Target: a mean nearest-neighbour distance of 2.01 Å, within 0.03 Å, among 12 crystals with the wurtzite structure. Each candidate is calculated separately with LAK in VASP 6.6.1.

Candidates and their known mean atomic mass:

```
candidate  mean atomic mass (u)
ZnO                        40.7
GaSb                       95.7
InC                        63.4
GeSn                       95.7
AlAs                       51.0
AlSb                       74.4
InP                        72.9
AlN                        20.5
GeC                        42.3
AlP                        29.0
GaN                        41.9
SiSn                       73.4
```

In earlier results for crystals with the wurtzite structure, mean atomic mass and mean nearest-neighbour distance mostly rise together, with a higher mean atomic mass corresponding to a larger mean nearest-neighbour distance. Candidates are chosen accordingly.

Starting with GaSb gives 2.71 Å. Too high. Moving to a lower mean atomic mass, GeC (42.3 u) is calculated next and gives 2.00 Å. This crystal satisfies the tolerance for the target value 2.01 Å, which ends the search after two runs.